### Crystals of space group P-3m1 that contain oxygen: looking for a given elastic constant C33

The task is to find which of 10 crystals of space group P-3m1 that contain oxygen has an elastic constant C33 of 246.14 GPa, within 8.00 GPa. We calculate the elastic constant C33 for one candidate at a time with PBEsol in VASP. The table below lists the volume per atom of each candidate, taken from earlier calculations.

```
candidate   volume per atom (Å³)
Y2SeO2                     16.87
Gd2SeO2                    17.54
BaZrP2O8                   15.07
CsAu3O2                    25.41
YBiO3                      14.25
Ba3HfSn2O9                 14.19
La2SO2                     19.19
K2BaMgP2O8                 13.07
Mg4ZnSnO6                  10.37
Ce2SnO6                    12.47
```

Among crystals of space group P-3m1 that contain oxygen, a larger volume per atom mostly goes with a lower elastic constant C33, according to earlier results. That helps us decide which candidate to try.

First we calculate YBiO3 and get 166.13 GPa.

To bring the result up, we choose Mg4ZnSnO6, whose volume per atom of 10.37 Å³ is smaller. Its result is 321.84 GPa.

From a straight line through the last two results, the target should sit at a volume per atom of about 12.26 Å³. Ce2SnO6, with 12.47 Å³, is the nearest remaining candidate and gives 246.93 GPa.

This crystal meets the target of 246.14 GPa within the tolerance, so we stop after three runs.